**Search over biaxial strain in the (0001) plane for a chosen in-plane stress of Ga3InTe4 (P3m1)**

Using PBE+D3(BJ) in GPAW, I search for the biaxial strain in the (0001) plane that gives Ga3InTe4 (P3m1) an in-plane stress of −0.99 GPa, with a tolerance of 0.10 GPa. In this workflow I am limited to the settings -1.6, -0.8, +0.8 and +1.6 %.

My first run is at −1.6 % and gives −1.34 GPa. At this point the result was too low. It is known that more stretching needs more tensile stress, so the next run used +0.8 % and gave 0.60 GPa.

The straight line through the last two results crosses the target at about −1.17 %. At the nearest setting, −0.8 %, I get −0.65 GPa. This search found no setting within the tolerance. The target, −0.99 GPa, lies between the results of the neighbours −1.6 % and −0.8 %. I keep −0.8 % as the closest, with −0.65 GPa, and a linear estimate between the two gives about −1.19 %.

For reference, here are all the runs from this workflow in the order in which they were carried out.

\begin{tabular}{lr}
\hline
strain (\%) & in-plane stress (GPa) \\
\hline
-1.6 & -1.34 \\
0.8 & 0.60 \\
-0.8 & -0.65 \\
\hline
\end{tabular}